Using VASP at the PBEsol level, we searched for the biaxial strain in the (001) plane giving SiC (rock salt) a maximum zone-centre phonon frequency without LO shift of 473 cm⁻¹, within 8 cm⁻¹. The settings open to us are limited to 0, +1, +2 and +3 %.

The first run, at 0 %, gives 422 cm⁻¹.

Starting from an extreme setting gave a value below the target. That leaves only the settings on one side, and +2 % comes next, at 523 cm⁻¹.

From the last two runs, a linear estimate gives roughly +1.0 %. The run at +1 %, the closest available, yields 478 cm⁻¹.

Close enough to 473 cm⁻¹, so the search is complete.

The full sequence of runs is set out below in the order in which they were made.

```
strain (%)  max. phonon at Γ, no LO shift (cm⁻¹)
0                                            422
2                                            523
1                                            478
```